## Zr2Ag (I4/mmm): adjusting biaxial strain in the (001) plane to reach a set basal-plane Drude plasma energy

Runs with PBEsol in Quantum ESPRESSO search for the biaxial strain in the (001) plane that brings the basal-plane Drude plasma energy of Zr2Ag (I4/mmm) to 3.87 eV, within 0.02 eV. At -0.75, 0, +0.75 and +1.5 % a run is possible, and at no other setting.

Starting at +1.5 % yields 3.77 eV. Run one took an extreme setting and fell short. Settings on one side are all that is left. Trying +0.75 % gives 3.87 eV. This lies within the tolerance. Done in two runs.